The aim of this experiment is to find the thickness of a film with (110) faces at which RbBr (rock salt) has an electron affinity of 1.584 eV, with a tolerance of 0.006 eV. The runs use PBEsol in ABINIT. Within this protocol, a run can be made at each of 4.8, 9.7, 14.5 and 19.4 Å, and at no setting outside this list.

At 9.7 Å, the starting point, the calculation gives 1.693 eV. Since the result is too high and the direction of change is not yet known, a second setting, 14.5 Å, is tested. It gives 1.710 eV. This went the wrong way. A run on the opposite side, at 4.8 Å, gives 1.587 eV. With this the target of 1.584 eV is met within the tolerance, and the search is complete.